This record follows a search for the strain along [100] under uniaxial stress that brings the volume per atom of FeCo (Cmmm) to 11.443 Å³, within 0.004 Å³. All runs used MEAM in LAMMPS. Calculations are available only at the following settings: 0, +1.5, +3 and +4.5 %.

The search begins with a run at 0 %. The result is 11.416 Å³. At this point the result is too low. It is known that stretching a crystal usually gives it more volume. The search therefore continues with +1.5 %, and the value becomes 11.446 Å³.

This meets the target within the tolerance. In total the search took two runs. Between the runs, the value should pass exactly 11.443 Å³ at about +1.35 %, judging by interpolation.